### Finding a given elastic constant C44 within crystals that contain tantalum

The aim is to find, among 9 crystals that contain tantalum, one with an elastic constant C44 of 49 GPa, within 3 GPa. Candidates are calculated one by one with SevenNet-0 in SevenNet.

Earlier calculations give the volume per atom of each candidate:

| candidate | structure | volume per atom (Å³) |
|---|---|---|
| TaMo | CsCl type | 16.931 |
| TiTaVN3 | P-6 | 10.765 |
| TaMoN2 | P-3m1 | 10.563 |
| TaPt6Mo | P-6m2 | 15.826 |
| ErTaC2 | R-3m | 13.104 |
| TiTaPb2O6 | P4/mmm | 13.216 |
| Li2TaPO6 | R3 | 9.082 |
| Ba3Zr2TaO9 | P4/mmm | 15.003 |
| Ta5P6 | P6_3/mcm | 16.754 |

Among crystals that contain tantalum, earlier results link a larger volume per atom to a lower elastic constant C44 in most cases. The search uses this.

The search starts with Ba3Zr2TaO9, which gives 70 GPa. Above the target. Next is TaMo, whose volume per atom is larger at 16.931 Å³, giving 39 GPa. Drawing a straight line through the two latest points gives a volume per atom near 16.309 Å³, so Ta5P6 (16.754 Å³) is next. It gives 47 GPa. With this result, the crystal sought is found after three runs.